Target: a volume per atom of 12.171 Å³ for Zn3GeO4 (R3m), within 0.010 Å³. Parameter: biaxial strain in the (0001) plane. Method: r2SCAN+rVV10 in VASP. Runs are limited to 0, +0.5, +1 and +1.5 %.

Run 1 at 0 % gives 12.063 Å³.

So far the value is too low. It is known that stretching a crystal usually gives it more volume. The next setting is therefore +0.5 %, which gives 12.134 Å³.

The last step went in the right direction but not far enough, so the next run is at +1 %. It gives 12.204 Å³.

Of the available settings, +0.5 % and +1 % are neighbours whose results lie on either side of the target of 12.171 Å³, both outside the tolerance. +1 % gives the closest value, 12.204 Å³. The target would be reached at about +0.76 % on a straight line between the two results.